The question here is simple: which strain along [110] under uniaxial stress gives Ba2YTaO6 (P4/mmm) a transverse strain of 0.51 %, to within 0.05 %? We answer it step by step with CHGNet 0.3.0 calculations in the chgnet package. You cannot pick any setting you like, though. A run can be carried out at -2, -1, +1 and +2 % only.

Our first calculation is at +1 %. The result is −0.22 %. So far the value is too low. Since a crystal that is stretched in one direction usually shrinks across it, the next setting to try is −1 %, which gives 0.25 %.

Fitting a straight line to the last two runs puts the target at about −2.1 %. Running at the nearest available setting, −2 %, we obtain 0.49 %. The result is close enough to the target value of 0.51 %, so no further runs are needed.